# The strain normal to the plane of ThB6 (Pm-3m) as a function of biaxial strain in the (001) plane: locating the target

We want the biaxial strain in the (001) plane at which the strain normal to the plane of ThB6 (Pm-3m) comes to −0.107 %, give or take 0.020 %, and we are finding it with r2SCAN+SOC in the unnamed plane-wave code. For now, the set of settings we can run is limited to -1.6, -0.8, +0.8 and +1.6 %.

The first run, at −1.6 %, gives 0.236 %. So far the result is too high. Since a crystal that is stretched in a plane usually gets thinner across it, we moved to −0.8 % next, and that gave 0.119 %.

Drawing a straight line through the last two results puts the target near +0.75 %. We ran the closest available setting, +0.8 %, and got −0.119 %. With that inside the tolerance, we can stop. The search used three runs altogether.

All runs from this round are collected below, oldest first.

```
strain (%)	normal strain (%)
-1.6	0.236
-0.8	0.119
0.8	-0.119
```